### The pressure at which Ba3TiO5 (I4/mcm) reaches a given volume per atom

To find the pressure at which Ba3TiO5 (I4/mcm) has a volume per atom of 14.9 Å³ (within 0.2 Å³), calculations were run with rigid-ion Morse using LAMMPS. Calculations exist at 0, 4, 8 and 16 GPa. Settings in between were not run.

At 8 GPa, the first calculation gives 16.2 Å³. So far the value is too high. It is known that pressure lowers the volume per atom. This points to 16 GPa as the next setting, and the run there gives 15.0 Å³. This meets the target of 14.9 Å³ within the tolerance. The search took two runs in total.